Finding the biaxial strain in the (0001) plane that gives MgTe (wurtzite) a chosen strain normal to the plane

In this search, the setting that changes is the biaxial strain in the (0001) plane, and the goal is a strain normal to the plane of 1.895 % for MgTe (wurtzite), within 0.200 %. All runs use PBE in GPAW. Only the following settings can be computed: -2.4, -1.2, +1.2 and +2.4 %.

The search opens at +2.4 %, with a result of -2.025 %. The value so far is too low. Since a crystal that is stretched in a plane usually gets thinner across it, the next setting to try is -1.2 %, on the side this points to. It gives 0.993 %. Drawing a straight line through the two most recent results points to about -2.3 %. We take the closest setting, -2.4 %, and get 1.987 %. The value now falls within the accepted range around the target, so the search is complete after three runs.